Let's find, for In2Au (antifluorite), the pressure at which the maximum zone-centre phonon frequency without LO shift is 129.53 cm⁻¹, allowing 0.70 cm⁻¹ either way. The calculations are done with PBEsol in Quantum ESPRESSO. Here the choice is fixed in advance: a run is possible at 0, 1, 2, 3 and 4 GPa and at no other setting.

At 0 GPa, the first calculation comes out at 121.50 cm⁻¹.

Look at where we started: an end of the range, and the value was already too low. Only one direction is left, so we go to 2 GPa, which gives 129.08 cm⁻¹. Here the result is inside the tolerance, and the search is done after two runs.